Searching films with (010) faces for a target band gap

Which of 10 films with (010) faces has a band gap of 2.1 eV, within 0.1 eV? Each candidate is calculated in turn. The calculations use PBEsol in VASP. For each candidate, the mean nearest-neighbour distance is known from previous calculations. The table collects these values.

```
candidate	crystal structure	film	mean nearest-neighbour distance (Å)
GaIn2As3(010)	Cc	19.0 Å	2.5080
SnPb2TeSe2(010)	Immm	6.5 Å	2.9942
HfZn2SnO6(010)	P2_1/c	10.7 Å	1.9760
Al2InAsP2(010)	Imm2	12.0 Å	2.4015
Ca2AgGe(010)	Amm2	3.9 Å	2.7749
HfGeO4(010)	P2_1/m	7.8 Å	1.8115
AlGaAsP(010)	Pmc2_1	20.4 Å	2.3798
Fe4Ni(010)	Fmmm	3.9 Å	2.3768
PdPtSi2(010)	Pmn2_1	16.6 Å	2.4119
TeO2(010)	P2_12_12_1	4.9 Å	1.8683
```

Earlier results cover films with (010) faces. In them, a smaller band gap usually accompanies a larger mean nearest-neighbour distance. That trend guides which candidate comes next.

A first calculation for Fe4Ni(010) gives 0.0 eV.

Too low. The next pick is TeO2(010), whose mean nearest-neighbour distance is smaller, at 1.8683 Å. The result is 3.0 eV.

The last two results suggest, on a straight line, a mean nearest-neighbour distance of about 2.0208 Å. The nearest candidate still open is HfZn2SnO6(010) (1.9760 Å). Its result is 1.8 eV.

The search ends without a match. The results so far and the search rule put the wanted mean nearest-neighbour distance between 1.8683 Å and 1.9760 Å. No untried candidate falls in that range. The closest result came from HfZn2SnO6(010), at 1.8 eV. The search took three runs.